At which pressure does the lattice parameter c of MgMnSe2 (P-4m2) come to 5.8710 Å, within 0.0030 Å? This is determined from PBE calculations carried out in the unnamed code. Runs can be performed at 0, 0.5, 1 and 1.5 GPa and at no other settings.

The first run, at 0 GPa, gives 5.9099 Å.

The current value is too high. It is known that pressure usually shortens the lattice parameters. The search therefore moves to 0.5 GPa, which yields 5.8894 Å.

A straight line through the last two runs reaches the target at about 0.95 GPa. The nearest available setting, 1 GPa, gives 5.8702 Å.

The target, 5.8710 Å, is thus reached within the tolerance after three runs.